# Finding the biaxial strain in the (0001) plane at which Ti (hcp) reaches a target basal-plane Drude plasma energy

We look for the biaxial strain in the (0001) plane at which Ti (hcp) has a basal-plane Drude plasma energy of 3.76 eV. A difference of 0.01 eV is allowed. The runs use PBEsol in VASP. We can only run the calculation at -2.4, -1.6, -0.8 and 0 %. No other settings are available.

We start at 0 %. The result is 3.93 eV. The first setting lies at the end of the range. Its value is too high. So the search continues on the one side that is left, with -0.8 %. This gives 3.86 eV.

We draw a straight line through the last two results. It meets the target near -1.94 %. We run at -1.6 %, the closest setting, and get 3.76 eV. The result lies within the tolerance of the target value. We stop.